### Tuning the mean nearest-neighbour distance of TiSiO4 (Cmmm) through the strain along [100] under uniaxial stress

Using LAMMPS 22 Jul 2025 with rigid-ion Morse, we search for the strain along [100] under uniaxial stress at which the mean nearest-neighbour distance of TiSiO4 (Cmmm) comes to 1.8303 Å within 0.0010 Å. Runs can be carried out at -2.25, -1.5, -0.75 and 0 % but not in between or beyond these settings.

The first run, at 0 %, gives 1.8408 Å.

So far the value is too high. Since stretching a crystal usually moves its atoms apart, the next run moves to the side that this points to, with -0.75 %, and gives 1.8342 Å.

A linear estimate through the two most recent results points to about -1.19 %. At -1.5 %, the nearest setting available, we get 1.8279 Å.

Between -1.5 % and -0.75 %, which sit next to each other among the available settings, the result crosses the target of 1.8303 Å. Neither one falls within the tolerance, though, so the search stops without a match. -1.5 % comes closest with 1.8279 Å, and a straight line between the two would hit the target near -1.21 %.